# Searching crystals that contain tellurium for a crystal of given band gap

Among 14 crystals that contain tellurium, find one with a band gap of 1.22 eV (tolerance 0.07 eV). Calculations: HSE03 in VASP, one candidate per run. Geometries come from an earlier relaxation with PBEsol.

For all candidates the mean atomic mass is known already:

| candidate | mean atomic mass (u) |
|---|---|
| Pb6Te2Se3S (P3m1) | 147.3 |
| Mg4Te2SeS (Pmm2) | 57.9 |
| HgTe (rock salt) | 164.1 |
| MnCdTe2 (P3m1) | 105.6 |
| Al2GaInTe4 (I222) | 93.6 |
| Zn4Te2SeS (Cm) | 78.5 |
| Hg2TeSe (R3m) | 151.9 |
| Pb5TeSe2S2 (R-3m) | 138.6 |
| HgTe (wurtzite) | 164.1 |
| K2AlInTe4 (I-42m) | 91.3 |
| ZnCdTeSe (R3m) | 96.1 |
| In2Te5 (I4/m) | 123.9 |
| MgCd3Te2SeS (Pmm2) | 91.0 |
| Cd4Te2SeS (Cm) | 102.0 |

Among crystals that contain tellurium, those with a higher mean atomic mass have mostly had a smaller band gap in earlier results. That guides which candidate to try.

The first candidate is Pb5TeSe2S2, with a band gap of 0.64 eV.

Too low. A lower mean atomic mass should help, so the next candidate is MnCdTe2, with a mean atomic mass of 105.6 u. It gives 1.50 eV.

Joining the last two results by a straight line, the target falls at a mean atomic mass of about 116.3 u. Next is In2Te5, at 123.9 u: 1.19 eV.

So this one matches 1.22 eV, and the search ends here.